# Screening films with (100) faces for a target ionisation energy

Using GPAW and PBEsol, the ionisation energy of 13 films with (100) faces is calculated candidate by candidate until one reaches 5.9 eV within 0.1 eV.

Earlier calculations give the following values of band gap for the candidates.

| candidate | crystal structure | film | band gap (eV) |
|---|---|---|---|
| Al3AsP2(100) | Imm2 | 3.9 Å | 2.09 |
| Cd2TeSe(100) | Pmn2_1 | 8.9 Å | 1.39 |
| Cd3Te2Se(100) | I-4m2 | 6.8 Å | 1.34 |
| K2PtH4(100) | I4/mmm | 11.3 Å | 2.53 |
| ScTaO4(100) | I-4m2 | 5.9 Å | 2.23 |
| ZrO2(100) | P4_2/nmc | 10.8 Å | 3.44 |
| Al5AsP4(100) | I-4 | 4.4 Å | 0.15 |
| HfO2(100) | Pca2_1 | 10.4 Å | 4.11 |
| GaIn3Te4(100) | I-42m | 4.1 Å | 0.47 |
| AlInTl2Se4(100) | I-42m | 4.0 Å | 1.12 |
| SiGe2(100) | C2/m | 5.9 Å, H-capped | 1.42 |
| NaZnAs(100) | P4/nmm | 4.1 Å | 0.49 |
| Ta2ZnO6(100) | P4_2/mnm | 4.7 Å | 3.48 |

To guide the choice, we use a trend from earlier results for films with (100) faces: those with a larger band gap mostly have a higher ionisation energy. We begin with NaZnAs(100) and obtain 3.3 eV. Too low, then. Next is ZrO2(100), whose band gap of 3.44 eV is larger, and it yields 5.8 eV. That result matches the target of 5.9 eV, and the search stops after two runs.